**Minimum direct gap of C (diamond) as a function of pressure**

The pressure is varied until the calculated minimum direct gap of C (diamond) comes within 0.02 eV of 7.93 eV. All runs use non-SCC DFTB in DFTB+ 25.1. The setting can take only the values 0, 5, 10, 15 and 20 GPa, and no others are available for calculation.

A first calculation at 0 GPa gives a value of 7.76 eV. The value from the first run was too low, and that run already used an extreme setting. So the search can only go one way. 5 GPa comes next and gives 7.84 eV. A linear estimate from the last two runs places the target near 10.6 GPa. The closest available setting is 10 GPa, which gives 7.92 eV. As this is within the tolerance of the target value, no further runs were made. The search required three runs.

The following table gives all runs in order of execution.

| pressure (GPa) | minimum direct gap (eV) |
|---|---|
| 0 | 7.76 |
| 5 | 7.84 |
| 10 | 7.92 |